# Matching a target minimum direct gap within a set of crystals that contain cadmium

This section searches 15 crystals that contain cadmium for a minimum direct gap of 0.789 eV within 0.050 eV. Each candidate is calculated in turn with LDA in SIESTA.

The following table shows the formation energy of each candidate, taken from earlier calculations.

```
candidate,formation energy (eV/atom)
MgZn2CdS4 (P3m1),-0.98
CdSnO2 (P2_1/m),-1.30
ZnCd3S4 (P-43m),-0.80
Cd2HgF6 (P-3m1),-2.28
Zn3CdO4 (P-43m),-1.58
MgCdHgTe3 (P3m1),-0.41
MgCdSn2O4 (Pm),-1.68
InCdPS (R3m),-0.45
Cd5Te4S (R3m),-0.30
ZnCdSe2 (P-4m2),-0.53
ZnCd2Se3 (P3m1),-0.48
MgCdTe2 (I-42d),-0.55
CdS (NiAs type),-0.61
Mg2Cd2TeSeS2 (Amm2),-0.90
Cd2PbTe2Se (Imm2),-0.25
```

Among crystals that contain cadmium, a higher formation energy mostly goes with a smaller minimum direct gap, according to earlier results. The search uses this to pick the next candidate.

We calculate MgCdTe2 first and obtain 1.622 eV. The value exceeds the target, so we move to Cd5Te4S, whose formation energy of -0.30 eV/atom is higher. It gives 0.246 eV. A straight line through the last two results puts the target at a formation energy of about -0.40 eV/atom. Of the remaining candidates, MgCdHgTe3 comes closest, with -0.41 eV/atom, and gives 0.509 eV. Since the result is too low, the next candidate has a lower formation energy. We choose ZnCdSe2 (-0.53 eV/atom) and obtain 0.831 eV. With this value within the tolerance, the search has found its crystal after four runs.